**Searching films with (11-20) faces for a wanted electron affinity**

Among 11 films with (11-20) faces, which one reaches an electron affinity of 2.03 eV, to within 0.10 eV? Candidates are calculated one by one with HSE06 in VASP. Structural relaxation was done beforehand with r2SCAN. Earlier calculations already give the band gap for every candidate. These values are collected in the following table.

```
candidate          crystal structure             film  band gap (eV)
KBrO3(11-20)                     R3m           14.8 Å          5.471
Li5NCl2(11-20)                  R-3m            3.6 Å          2.055
Al4Sb3As(11-20)                  R3m            6.4 Å          0.726
CaZrNi2Sb2(11-20)                R3m            4.3 Å          1.032
Si(11-20)                        R-3  7.0 Å, H-capped          1.918
AlP(11-20)                 NiAs type            7.2 Å          0.314
Al3SbAs2(11-20)                 P3m1            4.1 Å          2.525
ZnGeN2(11-20)                    R3m            9.6 Å          1.360
ScAl3N4(11-20)                  P3m1            6.4 Å          3.673
TiO2(11-20)                   P6_222           12.4 Å          4.776
MgZnO2(11-20)                    R3m            8.1 Å          3.564
```

For films with (11-20) faces, those whose band gap is larger have mostly had an electron affinity that is smaller, according to earlier results. That guides which candidate comes next.

Starting with ZnGeN2(11-20), the electron affinity is 4.63 eV. That is too high, so the next candidate should have a larger band gap: TiO2(11-20), with 4.776 eV. It gives 3.57 eV. Since the value is too high, a larger band gap is needed. KBrO3(11-20) has 5.471 eV and gives 1.95 eV. The search is complete after three runs, since this crystal is the one that was looked for.